Calculations with PBEsol in ABINIT search 9 crystals of four elements for a band gap of 2.709 eV, within 0.100 eV, one candidate at a time.

The table below lists the mean atomic mass of each candidate, which is already known.

```
candidate          mean atomic mass (u)
Sr2MgWSe6 (I4/m)                  85.72
Na3LiCr2O8 (Amm2)                 21.99
HfTiV2Si4 (Pm)                    55.07
Al2Ga2SnO8 (C2/m)                 33.85
Al2GaIn2P5 (Cm)                   50.82
Y4Hf3TiO14 (R-3m)                 52.86
HfAlWC (P-6m2)                   100.33
Sr2NbBiO6 (I4/m)                  57.31
HfTaCN (P4/mmm)                   96.36
```

Among crystals of four elements, a higher mean atomic mass mostly goes with a smaller band gap, as earlier results show. The search uses this to pick candidates. The first candidate is HfTaCN, and its band gap is 0.000 eV. The result falls short of the target. We turn to a crystal with a lower mean atomic mass, Al2Ga2SnO8 with 33.85 u, and obtain 2.707 eV. The result for Al2Ga2SnO8, 2.707 eV, meets the target, so the search stops after two runs.